Candidates among crystals of space group Cm for a specified band gap

This brief looks among 14 crystals of space group Cm for one with a band gap of 1.91 eV, with a tolerance of 0.20 eV. Runs use HSEsol in VASP, one candidate at a time. All calculations start from structures relaxed with PBE. For guidance, here is the mean atomic mass of each candidate, known beforehand.

```
candidate,mean atomic mass (u)
Sb2Te2Se,115.54
ScAl2N3,23.49
Al3InSb2P2,62.65
BaSrTi2O6,41.67
Al3In3Sb4AsP,84.86
AlIn5P2N4,59.92
Al2InAsP2,50.94
Ti3GeO8,28.69
Ge2BiSbTe5,123.78
Ge5Te3SeS,85.70
Ba4Cu2S3O3,68.38
CsRbSnI4Br2,111.61
Ge3TeSeS,76.09
Li4SiGeS6,26.74
```

I rely on a trend from earlier results for crystals of space group Cm: those whose mean atomic mass is higher mostly have a band gap that is smaller.

Starting with Al3InSb2P2, I obtain 1.48 eV. Too low. I pick AlIn5P2N4, with a lower mean atomic mass of 59.92 u, and get 0.00 eV. AlIn5P2N4 moved the result further from the target, so the mean atomic mass alone is not a reliable guide. Since the value falls short, I move to a lower mean atomic mass and choose ScAl2N3 (23.49 u). The result is 4.75 eV. A straight line through the last two results puts the target at a mean atomic mass of about 45.27 u. Of those left, BaSrTi2O6 comes nearest (41.67 u), and it gives 3.71 eV. The result is above the target. Next is Al2InAsP2, whose mean atomic mass is higher at 50.94 u. It gives 1.99 eV. It matches the target of 1.91 eV, and I stop after five runs.